### Band gap among crystals of space group Pnma

Which of these 10 crystals of space group Pnma has a band gap of 2.0 eV, within 0.1 eV? Each candidate is calculated in turn, with GLLB-SC in GPAW 26.7.0. The geometries come from an earlier relaxation with PBE+D3(BJ). For each candidate the mean atomic mass is available in advance:

```json
[
  {"candidate": "BaI2", "mean atomic mass (u)": 130.38},
  {"candidate": "BiSI", "mean atomic mass (u)": 122.65},
  {"candidate": "Sb2Se3", "mean atomic mass (u)": 96.09},
  {"candidate": "BiSBr", "mean atomic mass (u)": 106.98},
  {"candidate": "BiSeCl", "mean atomic mass (u)": 107.80},
  {"candidate": "BiSCl", "mean atomic mass (u)": 92.16},
  {"candidate": "SbSI", "mean atomic mass (u)": 93.57},
  {"candidate": "Sb2S3", "mean atomic mass (u)": 67.94},
  {"candidate": "As2S3", "mean atomic mass (u)": 49.20},
  {"candidate": "SbSBr", "mean atomic mass (u)": 77.91}
]
```

For crystals of space group Pnma, a higher mean atomic mass mostly goes with a larger band gap. We use this to pick the next candidate.

BaI2 is calculated first. It gives 5.7 eV.

The last result is too high. So a crystal with a lower mean atomic mass is next: Sb2S3, with 67.94 u. It gives 2.0 eV.

The tolerance is met, so this is the crystal we wanted.